The question here: at what pressure does the volume per atom of W4Si3Ge5 (Imm2) reach 14.340 Å³, within 0.040 Å³? We answer it with HSE06 calculations in the unnamed plane-wave code. In this set of calculations, runs are possible at 0, 5, 10 and 15 GPa and nowhere in between.

A first run at 5 GPa comes out at 14.028 Å³.

The current value is too low. From physics, pressure lowers the volume per atom, so the search moves on to 0 GPa. The result is 14.343 Å³. That is within the tolerance, so the search ends here after two runs.